# Finding the thickness of a film with (0001) faces that gives In3Ni2 (P-3m1) a chosen density of states near the Fermi level

At which thickness of a film with (0001) faces does the density of states near the Fermi level of In3Ni2 (P-3m1) come to 0.718 states/eV per atom? The tolerance is 0.020 states/eV per atom. To answer this, I ran PBE calculations in VASP 6.6.1. Runs are possible only at the following settings: 5.4, 10.7, 16.1 and 21.5 Å.

The search begins at 21.5 Å. Here the result is 0.374 states/eV per atom.

The first result, taken at the outermost setting, was under the target. The search can only move one way from there, so 10.7 Å followed, giving 0.529 states/eV per atom.

The last step went the right way but not far enough. The next run is therefore at 5.4 Å, further on. It gives 0.713 states/eV per atom.

This value is close enough to 0.718 states/eV per atom. No further runs are needed.